At what share of Ba replaced by Sr does the band gap of BaO (NiAs type) come to 2.909 eV, within 0.030 eV? Calculations with r2SCAN+D3(BJ) in the unnamed code answer this. The available settings are limited to 0, 33.3, 66.7, 83.3 and 100 %.

We start at 66.7 % and get 3.186 eV. Too high so far. To see which way the value moves, we make a second run at 33.3 %, which gives 3.062 eV. Still short of the target, though closer. Going further, to 0 %, we obtain 2.906 eV. That is within the tolerance, so the search ends here. If we interpolate between the runs, the value would be exactly 2.909 eV at roughly 0.6 %.